We look for a maximum zone-centre phonon frequency without LO shift of 137.4 cm⁻¹, within 20.0 cm⁻¹, among 9 crystals that contain lutetium. The candidates are calculated one after the other with PET-MAD-S 1.6, run in UPET.

For every candidate, the mean nearest-neighbour distance is already known from earlier calculations. Here they are.

| candidate | structure | mean nearest-neighbour distance (Å) |
|---|---|---|
| LuSc2F9 | Cmmm | 2.025 |
| LuTa2BiSe8 | Cm | 2.548 |
| Lu3InN4 | C2/m | 2.342 |
| LuIn2Ge | P4/mmm | 2.992 |
| Lu4Cu4Se7S | Imm2 | 2.451 |
| LuCuSeS | I4_1md | 2.470 |
| NaLuSeS | I4_1md | 2.717 |
| LuYP4C4 | P4/m | 1.908 |
| BaLu2Hf | P-6m2 | 3.268 |

Earlier results for crystals that contain lutetium show that those with a larger mean nearest-neighbour distance mostly have a lower maximum zone-centre phonon frequency without LO shift. We use this to guide the choice. We begin with LuSc2F9. Its maximum zone-centre phonon frequency without LO shift comes out as 621.3 cm⁻¹. The value is above the target. We therefore choose LuTa2BiSe8, which has a larger mean nearest-neighbour distance of 2.548 Å, and obtain 298.1 cm⁻¹. A linear estimate from the last two results points to a mean nearest-neighbour distance of about 2.808 Å. Among the remaining crystals, NaLuSeS is closest at 2.717 Å, and it yields 265.1 cm⁻¹. That is too high, so next we pick a crystal with a larger mean nearest-neighbour distance: LuIn2Ge, at 2.992 Å. It gives 155.1 cm⁻¹. The result lies within the tolerance, so we have found the crystal we wanted after four runs.